**The formation energy of crystals that contain lanthanum and a search for a target value**

Which of 9 crystals that contain lanthanum has a formation energy of -1.847 eV/atom, within 0.100 eV/atom? We calculate the formation energy with r2SCAN in VASP 6.6.1, one candidate at a time.

We do not need to calculate the mean atomic mass. It is known for all candidates:

\begin{tabular}{lrr}
\hline
candidate & structure & mean atomic mass (u) \\
\hline
NaLaTi2O6 & I-42m & 35.36 \\
LaYSc2O6 & P4/mmm & 41.37 \\
LaPb2BiO6 & R-3 & 85.83 \\
LaCuTe2 & R-3m & 114.41 \\
La3NbO7 & Cmcm & 56.51 \\
La6Ag2SiGeS14 & P3 & 66.61 \\
La2AlFeO6 & Fm-3m & 45.66 \\
La3Ga2InPt3 & Amm2 & 139.58 \\
LaLuY2O6 & Cm & 58.77 \\
\hline
\end{tabular}

Among crystals that contain lanthanum, a higher mean atomic mass mostly goes with a higher formation energy, according to earlier results. That helps us pick the next candidate.

We begin with LaYSc2O6 and get -3.542 eV/atom.

This is too low, so we go to a crystal with a higher mean atomic mass. That is LaPb2BiO6, with 85.83 u. Its result is -1.794 eV/atom.

The search is over after two runs: this crystal is the one we were looking for.